# Searching crystals that contain selenium for a wanted bulk modulus

This search asks which of 13 crystals that contain selenium reaches a bulk modulus of 67.34 GPa, within 0.90 GPa. We use Stillinger-Weber in LAMMPS and calculate one candidate at a time.

We begin with what earlier calculations tell us: the volume per atom of every candidate, shown in the table below.

| candidate | volume per atom (Å³) |
|---|---|
| Zn4Te2SeS (C2) | 24.92 |
| Cd7HgSe8 (P3m1) | 27.74 |
| ZnHgSe2 (P3m1) | 25.27 |
| Zn5Te3Se2 (Cm) | 26.10 |
| Zn3Te2Se (I-4m2) | 26.50 |
| Zn2Hg2TeSe2S (R3m) | 25.79 |
| Zn2Cd4SeS5 (P3m1) | 23.39 |
| Cd3Hg2SeS4 (I-4m2) | 25.53 |
| Cd8TeSe3S4 (P3m1) | 26.91 |
| Zn3Cd3Te5Se (P3m1) | 29.99 |
| Cd6Te3Se2S (P31m) | 30.19 |
| Zn4Cd8Te4Se3S5 (P1) | 26.57 |
| Zn2Cd3SeS4 (R3m) | 23.22 |

Our choice was guided by earlier results for crystals that contain selenium, which show that those with a larger volume per atom mostly have a lower bulk modulus.

1. Our first choice is Zn3Cd3Te5Se, with a calculated bulk modulus of 50.63 GPa.
2. The result is below the target. Following the rule of thumb, we turn to a smaller volume per atom and try Zn3Te2Se (26.50 Å³), which gives 66.65 GPa.

So this is the crystal that was sought, and the search ends at this point.